# Search over biaxial strain in the (0001) plane for a target strain normal to the plane of Ga2In5As6P (R3m)

We search for the biaxial strain in the (0001) plane that brings the strain normal to the plane of Ga2In5As6P (R3m) to −0.900 % ± 0.100 %, using SevenNet-0 in SevenNet. Calculations are available only at -1.5, -0.75, +0.75 and +1.5 %.

Starting from −0.75 % gives 0.603 %. The current value is too high. It is known that a crystal that is stretched in a plane usually gets thinner across it. Accordingly, +1.5 % comes next and yields −1.192 %.

Since the target falls between the values at −0.75 % and +1.5 %, +0.75 % is tried next and gives −0.601 %. Neither +0.75 % nor +1.5 % gives a result within the tolerance, although the target of −0.900 % lies between them and no setting exists in between. The best is +1.5 %, with −1.192 %. A straight line through both results meets the target at roughly +1.13 %.